# A survey of indium-doped crystals in pursuit of a target substitution energy

Among 9 indium-doped crystals, the search is for a crystal with a substitution energy of 7.45 eV, allowing 0.20 eV. Each candidate's substitution energy is computed in turn with r2SCAN+rVV10 in the unnamed code. The table below lists the candidates together with their distance to the site's neighbours, as obtained in earlier calculations.

```
candidate   crystal structure                      defect  mean distance to neighbours (Å)
SnO                    P4/nmm  In-doped, cell of 32 atoms                             2.32
Sr2SnO4                  Cmce  In-doped, cell of 28 atoms                             2.11
TiZnO3                    R3c  In-doped, cell of 40 atoms                             2.17
Cd2Sn2Sb3P                 C2  In-doped, cell of 32 atoms                             2.75
MoO3                   P2_1/m  In-doped, cell of 32 atoms                             2.09
Pb2Bi2Te5               P-3m1  In-doped, cell of 36 atoms                             2.88
CaNiGe                 P4/nmm  In-doped, cell of 24 atoms                             2.63
ZrZn2             cubic Laves  In-doped, cell of 24 atoms                             2.69
SrLu2O4                  Cmcm  In-doped, cell of 28 atoms                             2.59
```

The choice of candidates is guided by a trend seen in earlier results for indium-doped crystals, in which a larger distance to the site's neighbours is mostly accompanied by a lower substitution energy.

The first calculation, for In-doped TiZnO3, yields 1.19 eV. Too low, then. Moving to a smaller distance to the site's neighbours leads to In-doped MoO3 (2.09 Å), for which the calculation returns 7.37 eV. This crystal fulfils the requirement, and no further candidates need to be examined.